The strain along [1-100] under uniaxial stress at which the volume per atom of HfTiN2 (P-6m2) reaches 10.73 Å³, within 0.01 Å³, is sought. It is determined by calculations with PBE in SIESTA. Runs are limited to the following settings: -1, 0, +1 and +2 %.

A first calculation is made at 0 %, with the result 10.78 Å³. Because stretching a crystal usually gives it more volume, a value that is too high indicates on which side the search should continue. Accordingly, −1 % is tried next, and 10.72 Å³ is obtained. The target of 10.73 Å³ is thus reached within the tolerance, and the search ends here.